We seek the biaxial strain in the (001) plane at which Ba2TiSnO6 (P4/mmm) has a mean nearest-neighbour distance of 2.1978 Å, within 0.0020 Å. The calculations use PBE in the unnamed code. Only the following settings can be computed: -1.6, -0.8, 0, +0.8 and +1.6 %.

First run: at 0 %, the value is 2.1895 Å. The value so far is too low. We know that stretching a crystal usually moves its atoms apart. The next setting is therefore +0.8 %. It gives 2.1965 Å. This matches the target of 2.1978 Å within the tolerance. The search ends after two runs.